**The share of Ga replaced by Ge at which GaAlN2 (R-3m) attains a given lattice parameter c**

The question is at which share of Ga replaced by Ge the lattice parameter c of GaAlN2 (R-3m) reaches 14.4530 Å, within 0.0080 Å. Calculations with PBE in the unnamed code answer it. No settings other than 0, 6.25, 12.5 and 25 % were accessible to the calculations.

At 12.5 %, the first run yields 14.5318 Å.

This is too high, and a single run does not show which way to go, so a second run is made at 6.25 %. It gives 14.4993 Å.

The direction was right but the step too small, so 0 % is tried next, giving 14.4573 Å.

This lies within the tolerance, and the search ends after three runs.